We look for the strain along [010] under uniaxial stress at which ZrHf3O8 (Pmm2) has a minimum direct gap of 4.41 eV. A deviation of up to 0.01 eV is accepted. Each run is a PBE calculation with VASP. Only the settings 0, +1, +2 and +3 % are available for runs.

At +1 %, the first calculation gives 4.45 eV.

Too high so far. We do not yet know which way to move, so we test +3 %. This gives 4.36 eV.

A straight line through the last two runs reaches the target at about +1.9 %. The nearest available setting is +2 %, which gives 4.41 eV.

This value is close enough to the target of 4.41 eV. The search took three runs.